## Density of RuO2 (rutile) as a function of pressure

Target: a density of 7.17 g/cm³ (within 0.01 g/cm³) for RuO2 (rutile). The pressure is varied and each setting is calculated with PET-OMat-S in UPET 0.3.1. Calculations are available only at 0, 3, 6 and 9 GPa.

Starting at 0 GPa, the run gives 6.94 g/cm³.

So far the value is too low. It is known that pressure raises the density. Accordingly 6 GPa is tried next and yields 7.10 g/cm³.

A linear estimate through the last two points gives about 8.6 GPa, so the next run is at 9 GPa. It yields 7.17 g/cm³.

With this run the target of 7.17 g/cm³ is reached within the tolerance, after three runs in all.